At which strain along [100] under uniaxial stress does the mean nearest-neighbour distance of CdZnS2 (P-4m2) reach 2.411 Å, within 0.001 Å? This is answered by calculations with PBE in VASP 6.6.1. The setting can take only the values -4.5, -3, -1.5 and 0 %, and each run uses one of these.

At 0 %, the starting point, the result is 2.422 Å. So far the value is too high. It is known that stretching a crystal usually moves its atoms apart. The search therefore moves to -3 %, with the result 2.411 Å. The target is reached within the tolerance after two runs, and the search ends here.